## Strain along [010] under uniaxial stress needed for a given minimum direct gap in TiO2 (Pbcn)

At which strain along [010] under uniaxial stress does the minimum direct gap of TiO2 (Pbcn) reach 2.566 eV, within 0.007 eV? Calculations with PBE in CP2K answer this. The settings available for runs are -3, -2, -1 and 0 %, and no others.

A run at 0 % comes first. It gives 2.600 eV.

The first run sat at the edge of the available settings. Its value came out too high. All remaining candidates lie on one side, and -2 % is next. It yields 2.515 eV.

A straight line through the two latest points suggests -0.8 %. Running at -1 %, as close as the settings allow, gives 2.565 eV.

This falls within the tolerance of the target value, 2.566 eV. The search ends after three runs.